Which of the 12 films with (010) faces has an electron affinity within 0.1 eV of 3.1 eV? I calculated the candidates in turn with HSE06@PBE, using GPAW 26.7.0. Before these calculations, the structures were relaxed with a different method, PBEsol. Earlier calculations provide the band gap for every candidate, as shown in the following table.

| candidate | crystal structure | film | band gap (eV) |
|---|---|---|---|
| BaSnO2(010) | P2_1/c | 16.4 Å | 2.564 |
| AlGa2In2P5(010) | Cm | 4.0 Å | 2.634 |
| Al2Ga3AsP4(010) | Cm | 5.8 Å | 1.065 |
| LaSbO4(010) | Pbcn | 12.9 Å | 4.412 |
| ZrHfO4(010) | P2_1/m | 6.9 Å | 6.289 |
| CsInTe3(010) | P2_1/c | 13.3 Å | 1.830 |
| AlGa2InS6(010) | Cm | 7.4 Å | 1.746 |
| Si2Ge3Sn(010) | Imm2 | 12.1 Å, H-capped | 1.167 |
| ZrSiN2F2(010) | – | 7 Å, F at the surface | 4.066 |
| Ge2PNO(010) | Cc | 12.4 Å | 2.214 |
| AlGaIn3P5(010) | Cm | 8.1 Å | 1.948 |
| Ge2SnTe2Se(010) | Cm | 6.3 Å | 0.741 |

For films with (010) faces, previous results indicate that the band gap and the electron affinity tend to move in opposite directions: where the band gap is larger, the electron affinity is mostly smaller. This informs the order of candidates. For the first candidate, Ge2SnTe2Se(010), the electron affinity comes out as 4.0 eV. The value is too high. Moving to a larger band gap, the next candidate was Ge2PNO(010), with 2.214 eV, and it gave 4.0 eV. Since the result is above the target, I chose a crystal with a larger band gap, namely LaSbO4(010) (4.412 eV), which gave 2.1 eV. A linear estimate from the last two results points to a band gap near 3.255 eV. The closest remaining candidate is AlGa2In2P5(010), at 2.634 eV, which gives 3.4 eV. That is too high, so the next candidate should have a larger band gap: ZrSiN2F2(010), at 4.066 eV. It gave 2.7 eV. After five runs, the search has not found a suitable crystal. The results and the guiding rule place the wanted band gap between 2.634 eV and 4.066 eV, yet no candidate left to try lies in that interval. The nearest value came from AlGa2In2P5(010), with 3.4 eV.